The search covers 11 films with (0001) faces. Target: a surface energy of 2.0 J/m², tolerance 0.1 J/m². Each candidate is calculated separately with MACE-MPA-0+D3(BJ) in MACE. Candidate mean nearest-neighbour distances from earlier calculations are tabulated below.

```
candidate,crystal structure,film,mean nearest-neighbour distance (Å)
LiNbO3(0001),R-3,9.5 Å,1.93
NaMo3Se3(0001),P6_3/m,6.7 Å,2.64
Lu2O3(0001),P-3m1,11.4 Å,2.21
AlGaO3(0001),R-3,13.4 Å,1.87
GaInO3(0001),R-3,14.1 Å,2.00
Sc2O3(0001),R-3c,9.4 Å,2.03
ScInO3(0001),R-3,4.8 Å,2.03
La2O3(0001),P-3m1,12.1 Å,2.42
Si3N4(0001),P6_3/m,5.8 Å,1.67
Y2O3(0001),R-3c,5.1 Å,2.12
Al2O3(0001),R-3c,10.8 Å,1.81
```

Within films with (0001) faces, earlier results link a larger mean nearest-neighbour distance to a lower surface energy in most cases. The selection relies on this. Y2O3(0001) is calculated first. Its surface energy is 1.6 J/m². The last value is too low. Moving to a smaller mean nearest-neighbour distance, the next candidate is LiNbO3(0001), with 1.93 Å. It gives 0.7 J/m². Contrary to expectation, the result for LiNbO3(0001) moved away from the target. This shows that the mean nearest-neighbour distance does not account for everything. The search continues from here. Since the value falls short of the target, Si3N4(0001) is chosen next for its smaller mean nearest-neighbour distance of 1.67 Å. Result: 3.0 J/m². From a straight line through the two latest results, the target corresponds to a mean nearest-neighbour distance of about 1.78 Å. The next candidate is Al2O3(0001), at 1.81 Å, with a result of 2.0 J/m². This crystal satisfies the requirement, so no further candidates are checked. Total: four runs.